## LuB2 (P6/mmm): share of Lu replaced by Hf needed for a chosen lattice parameter c

The question is at which share of Lu replaced by Hf the lattice parameter c of LuB2 (P6/mmm) comes to 3.4453 Å, within 0.0200 Å. It is settled by PET-OMAD-S calculations run in UPET. Runs are possible only at 0, 33.3, 66.7 and 100 %.

At 66.7 % the result is 3.5166 Å. Too high, with no direction known from one run. Second run at 100 %: 3.4564 Å. Target reached within the tolerance after two runs, so no further runs are needed.